We want to find the pressure at which GeSb2Se4 (I-4m2) has a volume per atom of 25.175 Å³, to within 0.030 Å³. The calculations use PBEsol in VASP 6.6.1. In this set of calculations, runs are possible at 0, 0.5, 1 and 1.5 GPa and nowhere in between.

We start at 0 GPa and get 25.408 Å³. We are too high at the moment. Recall that pressure lowers the volume per atom. Following that, we try 0.5 GPa next, which gives 25.195 Å³. This lands close enough to 25.175 Å³, and we stop.